**Finding the biaxial strain in the (0001) plane at which GaAl3As4 (R3m) attains a chosen density**

I sought the biaxial strain in the (0001) plane at which the density of GaAl3As4 (R3m) reaches 4.142 g/cm³ within 0.009 g/cm³, using PBEsol calculations in VASP 6.6.1. Calculations can be carried out only at the following settings: -3, -2, -1 and 0 %.

The initial calculation at 0 % resulted in 4.088 g/cm³. The value obtained so far was too low. Since stretching a crystal usually lowers its density, I chose −2 % as the next setting, which gave 4.210 g/cm³. The last two runs, joined by a straight line, point to about −0.9 %. At −1 %, the closest available setting, I obtained 4.148 g/cm³. This lies within the tolerance around the target of 4.142 g/cm³, so I ended the search after three runs.